Our goal here is a volume per atom of 22.0 Å³ for ZnS (zinc blende), within 0.2 Å³. We vary the share of Zn replaced by Mg and calculate each setting with PET-MAD-S 1.6 in UPET 0.3.1. Here the calculations cover 0, 25, 50, 75 and 100 % and no other settings.

At 25 %, our first calculation gives 20.3 Å³. That lands below the target. To see which way to go, we run a second time at 50 % and get 21.1 Å³. We take a linear estimate through the last two runs: about 78 %. The nearest available setting, 75 %, gives 21.9 Å³. This one lands close enough to 22.0 Å³, inside the tolerance, and the search ends.